### Search for the biaxial strain in the (001) plane that gives B2PN (P-4m2) a target volume per atom

The question is at which biaxial strain in the (001) plane the volume per atom of B2PN (P-4m2) reaches 8.666 Å³, within 0.020 Å³. Calculations with PET-OMat-S in UPET 0.3.1 answer it. Only the settings -2.4, -1.6, -0.8 and 0 % are available for runs.

The first run is made at -1.6 %. It gives 8.558 Å³.

The last result was too low. It follows from physics that stretching a crystal usually gives it more volume. The search accordingly proceeds to -0.8 %. The run gives 8.665 Å³. This matches the target of 8.666 Å³ closely enough. The search ends.